Goal: a mean nearest-neighbour distance of 2.8525 Å (within 0.0100 Å) for Sc3BiTe4Se2 (single layer), reached by changing the share of Te replaced by S. Calculations were done with MACE-MPA-0 in MACE 0.3.16. Calculations could be set up at 0, 25, 50, 75 and 100 % and at no other settings.

The search began at 75 %. The result was 2.6419 Å. The value was below the target. Since the direction was not yet known, we tried 50 % next and got 2.6726 Å.

The last step went the right way but not far enough, so the next run was at 25 %, further on. It gave 2.7462 Å. Still short of the target, though moving the right way. We went on to 0 %, which gave 2.8463 Å. It lay within the tolerance, and the search stopped there.